Among 8 films with (010) faces that contain silicon, which has a work function of 3.6 eV, within 0.1 eV? To find out, we calculated the work function of one candidate at a time with r2SCAN in GPAW 26.7.0. From earlier calculations, the mean nearest-neighbour distance of each candidate is known. We list these values here.

```
candidate	crystal structure	film	mean nearest-neighbour distance (Å)
TiSi(010)	Cmmm	10.3 Å	2.64
NiSi(010)	Pmmn	6.5 Å	2.30
W2Si3Ge(010)	Amm2	4.6 Å	2.54
WMoSi3Ge(010)	Amm2	9.1 Å	2.53
WMoSi4(010)	Cmmm	11.7 Å	2.54
Si2GeC5(010)	Cm	4.5 Å	1.65
MoSiGe(010)	Fdd2	11.0 Å	2.50
Mo2Si3Ge(010)	Amm2	6.8 Å	2.56
```

For films with (010) faces that contain silicon, earlier results indicate that the work function is mostly smaller where the mean nearest-neighbour distance is larger. The choice of candidates follows this trend.

A first calculation for MoSiGe(010) gives 4.3 eV. Since the result is too high, we moved to a larger mean nearest-neighbour distance and calculated TiSi(010) (2.64 Å), obtaining 3.6 eV. That matches the target of 3.6 eV, so this is the crystal sought, found after two runs.